The question is at which biaxial strain in the (10-10) plane the density of MnGaRu2 (Heusler) reaches 10.254 g/cm³, within 0.020 g/cm³. We answer it with r2SCAN calculations in the unnamed plane-wave code. Keep in mind that the calculations are available at -1.5, -0.75, 0, +0.75 and +1.5 % and at no other settings.

We start at +1.5 %. This gives 10.052 g/cm³.

The current value is too low, and stretching a crystal usually lowers its density. This points to 0 % as the next setting. The run gives 10.262 g/cm³. That result is close enough to the target, and the search ends.